Which of 13 crystals that contain tantalum comes to a mean nearest-neighbour distance of 2.517 Å, within 0.020 Å? Calculations with LDA in Quantum ESPRESSO, made one candidate at a time, answer this.

Below, each candidate is listed with its mean atomic mass, which is already known.

| candidate | structure | mean atomic mass (u) |
|---|---|---|
| TaNbSi2 | P4/mmm | 82.5 |
| TaCo3 | Cu3Au type | 89.4 |
| HfTaSi2 | Pmmm | 103.9 |
| HfTa2NbO8 | Cmm2 | 63.4 |
| TaS2 | R3m | 81.7 |
| TaN | WC type | 97.5 |
| TaWMo | Fmm2 | 153.6 |
| TaAl | P-3m1 | 104.0 |
| TaW2 | I4/mmm | 182.9 |
| ZrTa2C3 | I4/mmm | 81.5 |
| La2ScTa | Pmm2 | 125.9 |
| Sr2TaBiO6 | P4/mmm | 66.1 |
| TaNi3CuW | R3m | 100.7 |

For crystals that contain tantalum, earlier results indicate that the mean nearest-neighbour distance is mostly larger where the mean atomic mass is higher. I chose the candidates accordingly. I began with TaW2, which gave 2.726 Å. This is too high, so I turned to a crystal with a lower mean atomic mass: TaWMo, whose mean atomic mass is 153.6 u. It gave 2.696 Å. As the result was above the target, the next candidate needed a lower mean atomic mass. La2ScTa, with 125.9 u, gave 3.125 Å. La2ScTa did not follow the expected trend, and its result lies further from the target. Factors other than the mean atomic mass evidently play a part. With the result too high, a lower mean atomic mass was called for, and HfTa2NbO8 (63.4 u) came next, giving 1.988 Å. A straight line through the last two results put the target at a mean atomic mass of about 92.5 u. Of the remaining candidates, TaCo3 came nearest (89.4 u) and gave 2.509 Å. Its value matches the target of 2.517 Å within the tolerance, so this is the crystal I was looking for.